Which strain along [001] under uniaxial stress puts the minimum optical phonon frequency of SiO2 (rutile) at 212.2 cm⁻¹, within 0.9 cm⁻¹? Calculations with PBE in Quantum ESPRESSO settle it. Runs are only available at -3, -1.5, 0, +1.5 and +3 %.

First run at 0 %, result 221.6 cm⁻¹.

Too high. With one point the direction is unclear, so a second run at +3 % gives 231.1 cm⁻¹.

Drawing a straight line through the last two results gives about −3.0 %. At −3 %, the closest setting, the result is 212.4 cm⁻¹.

Close enough to 212.2 cm⁻¹, so that ends the search after three runs.

The runs described above, in order:

```
strain (%)  min. optical phonon at Γ (cm⁻¹)
0                                     221.6
3                                     231.1
−3                                    212.4
```